Screening of crystals that contain tin for formation energy

Among 12 crystals that contain tin, a crystal is sought whose formation energy equals -2.16 eV/atom, within 0.07 eV/atom. Each candidate is calculated in turn with r2SCAN+D3(BJ) in the unnamed code.

For each candidate, the mean nearest-neighbour distance is known from earlier calculations and is given here.

```
candidate,mean nearest-neighbour distance (Å)
TiZn2SnO6 (R3),1.955
Ti3SnO8 (Immm),1.958
Hf3SnSe2S6 (C2/m),2.565
ZrSnS4 (P2/m),2.554
ZrSnSe2S2 (P3m1),2.615
NbSnSe2S2 (P3m1),2.567
CdSn3O4 (Pmm2),2.169
CaAu2Sn2 (C2/m),2.824
Ga2SnI6 (R3),2.629
Sn4TeS7 (Fmm2),2.443
MgSnO2 (P2_1/m),2.024
SnSb2O4 (R-3m),2.319
```

Among crystals that contain tin, a larger mean nearest-neighbour distance has mostly gone with a higher formation energy in earlier results. The choice of candidate follows this. The search starts with CdSn3O4, whose formation energy is found to be -1.29 eV/atom. Because the last result is too high, TiZn2SnO6 is chosen next for its smaller mean nearest-neighbour distance, 1.955 Å. It yields -2.19 eV/atom. Since its value falls within the tolerance, this crystal is the one sought.